**Finding the biaxial strain in the (10-10) plane at which MgZn5Se6 (P3m1) reaches a target band gap**

We look for the biaxial strain in the (10-10) plane that brings the band gap of MgZn5Se6 (P3m1) to 1.27 eV (tolerance 0.01 eV), using LDA in GPAW 26.7.0. Runs are possible only at -0.8, 0, +0.8 and +1.6 %.

Starting at 0 %, the calculation returns 1.36 eV. That is too high. One run does not show which way to go, so a second run follows at +0.8 %. It gives 1.27 eV. This meets the target of 1.27 eV within the tolerance, and the search stops.